**Finding the biaxial strain in its plane at which FeI2 (single layer) reaches a target density of states near the Fermi level**

For FeI2 (single layer), the aim is to find the biaxial strain in its plane at which the density of states near the Fermi level comes to 1.134 states/eV per atom, within 0.004 states/eV per atom, using PBE calculations in VASP. Only the settings 0, +0.5, +1 and +2 % were available for the runs.

Starting at 0 %, the calculation gives 1.089 states/eV per atom. Because the opening run already used the outermost setting and came out too low, the search could move in one direction only. The next run used +0.5 %, with the result 1.110 states/eV per atom. The last two runs, joined by a straight line, place the target at about +1.07 %. At +1 %, the nearest setting to that, the result is 1.132 states/eV per atom. With this value inside the tolerance, the search is complete after three runs.